Which of these 8 crystals of four elements has a Debye temperature of 423.7 K, to within 8.0 K? To find out, we calculate the Debye temperature for one candidate at a time, using MACE-MPA-0 in MACE. Before we begin, it helps to look at the volume per atom of each candidate. The values come from earlier calculations and are shown below.

```
candidate   structure  volume per atom (Å³)
ScTi2BiO6          R3                 12.06
AlInAg2O4       P-31m                 13.26
Al2GaInS6       P-3m1                 20.14
MnSnPN           P3m1                 16.78
BaSrRu2O6       Fm-3m                 13.02
Sr2HfPbO6        P4/m                 14.61
Hf2TaNbC4        C2/m                 11.83
Sn4Te2SeS5         Cm                 27.11
```

When we choose among the candidates, a pattern from earlier results helps. In crystals of four elements, those with a larger volume per atom mostly have a lower Debye temperature. We start with Hf2TaNbC4, whose Debye temperature comes out as 612.1 K. To bring the value down, a crystal with a larger volume per atom is needed. Al2GaInS6, with a volume per atom of 20.14 Å³, gives 367.8 K. A straight line through the last two results puts the target at a volume per atom of about 18.24 Å³. Of the candidates left, MnSnPN comes nearest, with 16.78 Å³, and it gives 236.7 K. Against our expectation, MnSnPN lands further from the target. This reminds us that the volume per atom is not the whole story. We carry on with the search. Since the value is too low, a crystal with a smaller volume per atom is chosen next. This is BaSrRu2O6, with 13.02 Å³, and it gives 429.3 K. This lies close enough to 423.7 K, so the search ends with this crystal after four runs.